My aim was to find a crystal among 9 crystals of three elements with a density of 11.478 g/cm³, allowing a deviation of 0.300 g/cm³. Each candidate was calculated separately with PBEsol in Quantum ESPRESSO.

The candidates and their known mean atomic mass are given in the following table.

<table>
<tr><th>candidate</th><th>mean atomic mass (u)</th></tr>
<tr><td>Rb2SiF6 (Fm-3m)</td><td>34.78</td></tr>
<tr><td>LaTaO4 (P-4m2)</td><td>63.98</td></tr>
<tr><td>Al4CO4 (Cmc2_1)</td><td>20.44</td></tr>
<tr><td>VPtSi (Pnma)</td><td>91.37</td></tr>
<tr><td>NiPt2Te3 (C2/m)</td><td>138.61</td></tr>
<tr><td>Hf4Ti4C5 (C2/m)</td><td>74.27</td></tr>
<tr><td>LiZnCu2 (Heusler)</td><td>49.85</td></tr>
<tr><td>ZrHf2N2 (P2/m)</td><td>95.24</td></tr>
<tr><td>Zn5CdO6 (P3m1)</td><td>44.61</td></tr>
</table>

Among crystals of three elements, a higher mean atomic mass mostly goes with a higher density, according to earlier results. This helped me decide which candidate to try. The search started with Hf4Ti4C5, whose density turned out to be 9.156 g/cm³. This was too low, so I chose a crystal with a higher mean atomic mass next: ZrHf2N2, whose mean atomic mass is 95.24 u. It gave 11.473 g/cm³. This crystal matches the target of 11.478 g/cm³ within the tolerance, which ended my search.